Searching over pressure for a target change in volume per atom in LiNbO3 (R-3c)

For LiNbO3 (R-3c), we look for the pressure that gives a change in volume per atom of -4.4 % (within 0.3 %). Calculations with PBEsol in Quantum ESPRESSO 7.5 will tell us. The available settings are 4, 8, 12 and 16 GPa. No values in between can be computed here.

We start at 12 GPa. The result is -6.5 %. The result lies below the target. One run gives no direction, so we test 16 GPa. That gives -8.2 %. Draw a straight line through the last two runs. It reaches the target at about 7.1 GPa. The nearest available setting is 8 GPa. It gives -4.6 %. This is close enough to the target of -4.4 %. We stop here.